I looked for the biaxial strain in the (0001) plane at which the maximum zone-centre phonon frequency without LO shift of Al2O3 (R-3c) hits 781.03 cm⁻¹ (tolerance 2.00 cm⁻¹), using PBEsol in Quantum ESPRESSO 7.5. Runs are only available at -3, -2, -1 and 0 %.

At 0 % the result is 732.38 cm⁻¹. -2 % comes next, because the first run sat at the limit of the settings and fell short, leaving only one side. It gives 763.97 cm⁻¹. A straight line through the last two runs reaches the target at about -3.1 %. The nearest available setting is -3 %, which gives 780.99 cm⁻¹. That is within the tolerance, so the search stops here.